A worked example: pressure and the lattice parameter a of TiVMnFe (P4mm)

The task is to find the pressure at which TiVMnFe (P4mm) has a lattice parameter a of 2.845 Å. A result within 0.004 Å counts. We use PBEsol in VASP 6.6.1. The answer must come from the settings we can actually run. Those are 0, 2.5, 5 and 10 GPa, and only those.

First try: 0 GPa. This gives 2.872 Å. So far the value is too high. Since pressure usually shortens the lattice parameters, the search moves to 2.5 GPa. That run gives 2.862 Å. Draw a straight line through the last two runs. It reaches the target at about 6.8 GPa. The nearest available setting is 5 GPa. It gives 2.853 Å. We are closer, yet not there. Going further, to 10 GPa, we get 2.835 Å. None of the settings gives a result within the tolerance. The target of 2.845 Å is bracketed by the neighbours 5 GPa and 10 GPa. Of these, 5 GPa comes closest, with 2.853 Å. If we join the two results by a straight line, the target sits at about 7.2 GPa.